We ask at which share of Al replaced by In the volume per atom of AlSb (zinc blende) reaches 28.227 Å³, within 0.300 Å³, and answer this with LDA calculations in Quantum ESPRESSO. Runs are available at 0, 25, 50, 75 and 100 % and at no other settings.

A first run at 25 % returns 29.559 Å³. The result is above the target, but from one run the direction to take is unclear. A run at 50 % gives 30.767 Å³. This was a step in the wrong direction. Going to the other side instead, at 0 %, gives 28.416 Å³. This is within the tolerance of the target value, so the search ends here after three runs.